Searching crystals of three elements for a target Debye temperature

Which of 13 crystals of three elements has a Debye temperature of 377.5 K, within 20.0 K? This is found by calculations with PBEsol in GPAW, one candidate at a time.

Earlier calculations give the following values of mean nearest-neighbour distance for the candidates.

| candidate | mean nearest-neighbour distance (Å) |
|---|---|
| Cs2TeI6 (Fm-3m) | 3.193 |
| Y3PbC (Pm-3m) | 2.628 |
| HgCdTe2 (P4/mmm) | 2.989 |
| Cu2PtW (P4/mmm) | 2.656 |
| HfPdGe (half-Heusler) | 2.628 |
| Na2GaIn (F-43m) | 3.063 |
| CaMoSe4 (I4_1/a) | 2.438 |
| Li2CuBr3 (P-3m1) | 2.675 |
| GaIn3Sb4 (Pmm2) | 2.733 |
| Zr3VC4 (Cmmm) | 2.230 |
| ScInN2 (R-3m) | 2.259 |
| HfTiBr6 (Fm-3m) | 2.588 |
| TaW2Mo (Pmmm) | 2.743 |

For crystals of three elements, earlier results indicate that a larger mean nearest-neighbour distance mostly goes with a lower Debye temperature. The candidates are chosen with this in mind.

The search begins with Na2GaIn. It gives 211.7 K. The value is too low. The next candidate, TaW2Mo, has a smaller mean nearest-neighbour distance (2.743 Å). For it, 366.7 K is obtained. The crystal sought has therefore been found.